Which of 14 crystals of space group Imm2 has a band gap of 0.57 eV, within 0.09 eV? We calculate the band gap for one candidate at a time, with PBE+D3(BJ) in CP2K 2026.2.

Earlier calculations have already provided the mean nearest-neighbour distance of every candidate:

<table>
<tr><th>candidate</th><th>mean nearest-neighbour distance (Å)</th></tr>
<tr><td>Na3PN2O6</td><td>1.62</td></tr>
<tr><td>In3SbP2</td><td>2.60</td></tr>
<tr><td>SiGeSn2O8</td><td>1.87</td></tr>
<tr><td>AlIn4B3Sb4As4</td><td>2.36</td></tr>
<tr><td>Zn5Te2Se3</td><td>2.49</td></tr>
<tr><td>Na2La2SeO3</td><td>2.43</td></tr>
<tr><td>Ga3SbP2</td><td>2.41</td></tr>
<tr><td>In3SbAs2</td><td>2.68</td></tr>
<tr><td>Cd3Se2S</td><td>2.58</td></tr>
<tr><td>Sn2SeS3</td><td>2.62</td></tr>
<tr><td>Na2LiN3O6</td><td>1.55</td></tr>
<tr><td>AlGa2Sb3</td><td>2.67</td></tr>
<tr><td>AlB3N4</td><td>1.50</td></tr>
<tr><td>GaIn2AsN2</td><td>2.13</td></tr>
</table>

Earlier results show that for crystals of space group Imm2 the mean nearest-neighbour distance and the band gap mostly move in opposite directions: a larger mean nearest-neighbour distance, a smaller band gap. The choice follows this rule. Run 1, Na2La2SeO3: 2.37 eV. This is too high, so next is a crystal with a larger mean nearest-neighbour distance: In3SbAs2, with 2.68 Å. It gives 0.00 eV. A straight line through the last two results meets the target at a mean nearest-neighbour distance of about 2.62 Å, so we calculate Sn2SeS3, the nearest remaining at 2.62 Å, and get 0.54 eV. This crystal is therefore the one looked for. Search complete after three runs.